## Which of the crystals that contain tin has the wanted minimum direct gap?

The task is to find, among 11 crystals that contain tin, a crystal whose minimum direct gap is 3.495 eV. A deviation of 0.100 eV is allowed. The calculations use rSCAN in VASP, one crystal after another. Before these calculations, the structures had been relaxed with PBEsol.

We start from the mean atomic mass, which is known for all candidates:

| candidate | structure | mean atomic mass (u) |
|---|---|---|
| GeSnTeS | R3m | 87.8 |
| Li2WSnS6 | R3 | 50.9 |
| HfSnO4 | I4_1/a | 60.2 |
| TiGe2SnO6 | P4/mmm | 40.8 |
| SrSnS3 | P6_3/mmc | 60.5 |
| Tl2SnPbI6 | P4/mmm | 149.6 |
| TiSnO4 | Pmn2_1 | 38.4 |
| Si5Sn | I-4m2 | 43.2 |
| CsRbSnI6 | F-43m | 122.1 |
| Sc2ZnSnO6 | P-6m2 | 37.0 |
| SnSiO4 | F-43m | 35.1 |

To choose, we look at earlier results for crystals that contain tin. There, a smaller minimum direct gap mostly goes with a higher mean atomic mass. The search begins with Si5Sn, which gives 0.463 eV. The result lies below the target. So we turn to Sc2ZnSnO6, which has a lower mean atomic mass of 37.0 u. Its value is 0.756 eV. Too low. We move to a lower mean atomic mass and choose SnSiO4 (35.1 u). This gives 3.688 eV. After three runs, the search ends without a match for 3.495 eV. The mean atomic mass we need lies between 35.1 u and 37.0 u. This follows from the results and the rule that guided the search. No untried candidate lies in that window. The closest value we found was 3.688 eV, for SnSiO4.